### Search over pressure for a given minimum direct gap of RuO4 (C2/c)

The question is at which pressure the minimum direct gap of RuO4 (C2/c) comes to 3.125 eV, within 0.010 eV. The runs use TASK in VASP 6.6.1. The structures used here come from a relaxation with HSE06+D3. That step came first. The choice of setting is limited to 0, 1, 2 and 3 GPa.

First run at 0 GPa. Result: 3.320 eV. The first run used a setting at one end of the range. Its value was too high. Only settings on one side remain. The next run uses 2 GPa. It gives 3.171 eV. Drawing a straight line through the last two results points to about 2.6 GPa. The next run is at 3 GPa, the nearest possible. It gives 3.120 eV. The result is close enough to the target. No further run is needed.